Calculations with PBE in SIESTA 5.4.2 are used to find the pressure at which the lattice parameter c of V12AlSn3 (Pmmm) comes to 9.6618 Å, allowing a deviation of 0.0200 Å. Calculations can be performed only at the following settings: 0, 5, 10 and 20 GPa.

The search begins at 0 GPa, where the value obtained is 9.8462 Å.

The next run uses 10 GPa and gives 9.6702 Å. This setting was chosen because the value so far was too high, and pressure usually shortens the lattice parameters. It agrees with the target of 9.6618 Å within the tolerance, which concludes the search.